We look for the strain along [0001] under uniaxial stress at which Co3PtSnS2 (R-3m) has a uniaxial stress of −2.62 GPa. A deviation of up to 0.20 GPa is accepted. The calculations use PET-OMat-S in UPET. The only settings that can be computed are -1.6, -0.8, +0.8 and +1.6 %.

The search starts at −0.8 %. The result is −1.26 GPa. The last value was too high. It is known that more stretching needs more tensile stress. We therefore try −1.6 %. With this setting the result is −2.51 GPa. This is within the tolerance of the target. The search stops here.